The task is to pick from 12 films that contain cadmium the one whose ionisation energy comes within 0.070 eV of 5.662 eV. Calculations with r2SCAN in the unnamed code are run for one candidate at a time. We start from what earlier calculations have already established, namely the mean nearest-neighbour distance of each candidate, given in the table that follows.

| candidate | crystal structure | film | mean nearest-neighbour distance (Å) |
|---|---|---|---|
| Zn3CdS4(11-20) | – | 8 Å, S at the surface | 2.3050 |
| MgCdSeS(11-20) | P3m1 | 12.5 Å | 2.4729 |
| InCdSbS(11-20) | R3m | 6.6 Å | 2.5889 |
| Zn2CdSe3(10-10) | P6_3mc | 3.5 Å | 2.4094 |
| CdO(10-10) | wurtzite | 6.3 Å | 2.1046 |
| MgCdSe2(11-20) | R3m | 4.3 Å | 2.5192 |
| CdGeN2(010) | Pna2_1 | 3.4 Å | 1.8598 |
| CdSiBi2(110) | I-42d | 4.6 Å | 2.6585 |
| Zn3Cd3TeSe3S2(10-10) | P31m | 18.9 Å | 2.4376 |
| InCdAgSe3(010) | Cm | 6.4 Å | 2.5677 |
| CdSb(010) | Pbca | 8.4 Å | 2.7972 |
| CdAg2SiS4(100) | I-42m | 11.0 Å | 2.2481 |

Earlier results for films that contain cadmium show that mean nearest-neighbour distance and ionisation energy mostly move in opposite directions, so that a larger mean nearest-neighbour distance tends to go with a smaller value of ionisation energy. We use this to guide the choice among the candidates. Beginning with InCdSbS(11-20), we find 5.330 eV. This is too low, so we turn to a crystal with a smaller mean nearest-neighbour distance: MgCdSeS(11-20), whose mean nearest-neighbour distance is 2.4729 Å. It gives 6.489 eV. Joining the last two results by a straight line, we expect the target near a mean nearest-neighbour distance of 2.5557 Å. The closest remaining candidate is InCdAgSe3(010), at 2.5677 Å, which yields 5.689 eV. We have therefore found the crystal we were looking for, after three runs in total.